The mean nearest-neighbour distance of NaNO2 (Imm2) as a function of pressure

The question here concerns NaNO2 (Imm2): for what pressure is its mean nearest-neighbour distance equal to 1.5458 Å, within 0.0030 Å? I address it with PET-OMat-S, as implemented in UPET. The available data are limited to the settings 0, 2.5, 5 and 10 GPa.

At 0 GPa, the starting point, the result is 1.5798 Å. It is known that pressure usually brings the atoms closer together. With the current value too high, this points me towards 5 GPa, where the result is 1.5449 Å. With this result inside the tolerance, no further runs are needed. The search took two runs. By interpolation, the setting that gives exactly 1.5458 Å lies near 4.87 GPa.